This search asks which of 13 crystals that contain silicon reaches an effective hole mass of 1.363 mₑ, with a tolerance of 0.080 mₑ. The calculations use SCAN in VASP and treat the candidates one by one. It is important to know that the atomic positions and cell shapes came from an earlier relaxation with PBEsol. For each candidate we also know the band gap from previous calculations. These values are collected in the following table.

| candidate | structure | band gap (eV) |
|---|---|---|
| SiGeO4 | P6_3 | 4.97 |
| Si3GeO8 | Pmmm | 4.65 |
| ZrSiO4 | I4_1/a | 4.82 |
| Si2GeSnO8 | Pmmm | 2.95 |
| Mg2SiO4 | P-3m1 | 5.47 |
| Si5GeSn2 | P1 | 0.33 |
| Si4Ge | R3m | 0.76 |
| SiSn3O8 | Pmm2 | 1.89 |
| Si5Ge3 | Cm | 0.76 |
| TiSiC2 | R3m | 1.55 |
| Si5GeSn2 | Cmm2 | 0.38 |
| Si2PbN4 | Cc | 1.16 |
| Hf2SiGeO8 | Pm | 3.14 |

Earlier work on crystals that contain silicon shows a trend that helps here, since a larger band gap tends to come with a larger effective hole mass. Following this trend, we can pick the next candidate more sensibly. To get started, we calculate Mg2SiO4 and obtain 3.289 mₑ. Since the result is too high, the next candidate should have a smaller band gap. TiSiC2, at 1.55 eV, gives 1.367 mₑ. This crystal therefore meets the target of 1.363 mₑ within the tolerance, and the search stops after two runs.